At what strain along [110] under uniaxial stress does the volume per atom of Si7Sn (P-43m) reach 22.21 Å³, within 0.01 Å³? This is determined by calculations with PET-OMat-S in UPET. Runs may be made at 0, +0.5, +1 and +1.5 %. No other settings are possible.

The initial run at +1 % gives a value of 22.15 Å³.

As stretching a crystal usually gives it more volume, and the present result is too low, the setting +1.5 % lies on the appropriate side. Its run gives 22.21 Å³. This agrees with the target of 22.21 Å³ within the tolerance. The search stops.